Exercise: matching a shear modulus within a set of crystals of the CdI2 type

Among 12 crystals of the CdI2 type, we search for one with a shear modulus of 10.48 GPa within 0.60 GPa, calculating each candidate separately with r2SCAN+D3(BJ) in VASP. Before starting, we collect the mean nearest-neighbour distance of each candidate from earlier calculations in a table.

| candidate | mean nearest-neighbour distance (Å) |
|---|---|
| SiS2 | 2.299 |
| RuSe2 | 2.478 |
| TaS2 | 2.465 |
| SiO2 | 1.787 |
| ZrS2 | 2.562 |
| HfS2 | 2.534 |
| PtSe2 | 2.514 |
| HfSe2 | 2.662 |
| SiSe2 | 2.460 |
| MgI2 | 2.917 |
| TiTe2 | 2.762 |
| PdSe2 | 2.521 |

Earlier results for crystals of the CdI2 type show that those with a larger mean nearest-neighbour distance mostly have a lower shear modulus. This guides the choice of the next candidate.

Starting with PdSe2, the calculation gives a shear modulus of 24.21 GPa.

To bring the value down, TiTe2 is calculated (mean nearest-neighbour distance 2.762 Å, larger): 22.48 GPa.

Too high, then. Next is MgI2, whose mean nearest-neighbour distance of 2.917 Å is larger, and it yields 10.51 GPa.

That result matches the target of 10.48 GPa, and the search stops after three runs.